The aim here is to find the biaxial strain in the (0001) plane at which the Fermi velocity of HfMoN2 (P-3m1) reaches 3.955 ×10⁵ m/s, within 0.010 ×10⁵ m/s. The calculations use PBEsol in CP2K. The geometries were not relaxed in this step, but earlier with PBE. The settings available for the runs were -4.5, -3, -1.5 and 0 %, and no others.

We start at 0 %, which gives 3.828 ×10⁵ m/s. Our first run used the outermost setting there is, and the value it gave is too low. That leaves just one side to explore, so we move on to -3 %, which yields 4.032 ×10⁵ m/s. The straight line through the last two points meets the target at roughly -1.9 %. At -1.5 %, the closest available setting, the result is 3.962 ×10⁵ m/s. Since the result now agrees with the target within the tolerance, no further runs are needed.